For ZrSiO4 (F-43m), we look for the biaxial strain in the (110) plane at which the maximum zone-centre phonon frequency without LO shift equals 1060.0 cm⁻¹ within 0.8 cm⁻¹. Each run uses PBEsol in the unnamed plane-wave code. The setting must come from the list -1.5, -1, -0.5 and 0 %, as these are the only values at which a run is possible.

We start the search at 0 %, which gives 1045.2 cm⁻¹. The search begins at one end of the available settings. The result lies below the target, which points the search inward. The run with -0.5 % follows and gives 1050.5 cm⁻¹. A straight line through the last two runs reaches the target at about -1.40 %. The nearest available setting is -1.5 %, and it gives 1060.4 cm⁻¹. The result is close enough to the target of 1060.0 cm⁻¹, so no further run is needed.

For reference, the next table gathers all of these runs in the sequence in which they were performed.

| strain (%) | max. phonon at Γ, no LO shift (cm⁻¹) |
|---|---|
| 0 | 1045.2 |
| -0.5 | 1050.5 |
| -1.5 | 1060.4 |